The mean nearest-neighbour distance of Al7Pt3 (Im-3m) depends on the biaxial strain in the (110) plane. Runs with LDA in VASP are used to find where it comes to 2.54 Å, within 0.01 Å. Runs can only be done at -3, -2, -1 and 0 %. Nothing in between is available.

The first run, at −2 %, gives 2.50 Å. So far the result is too low. It is known that stretching a crystal usually moves its atoms apart. This points to 0 % as the next setting, and it gives 2.54 Å. The search ends at 0 %, where the value of 2.54 Å meets the target of 2.54 Å.